This entry seeks the biaxial strain in the (001) plane at which Tl2SnCl6 (Fm-3m) has a density of 4.97 g/cm³. A deviation of 0.01 g/cm³ is accepted. The runs use r2SCAN in VASP. Runs are available only at the following settings: -3.6, -2.4, -1.2 and 0 %.

The search starts at 0 %. The value there is 4.91 g/cm³.

The result up to now is too low. The relevant fact is that stretching a crystal usually lowers its density. This points toward -2.4 %. At -2.4 % the value is 5.03 g/cm³.

A straight line through the last two runs reaches the target at about -1.2 %. The nearest available setting is -1.2 %. It gives 4.97 g/cm³.

This value counts as a match for the target of 4.97 g/cm³. The search ends here.

Table of runs, in order of calculation:

```
strain (%)  density (g/cm³)
0                      4.91
-2.4                   5.03
-1.2                   4.97
```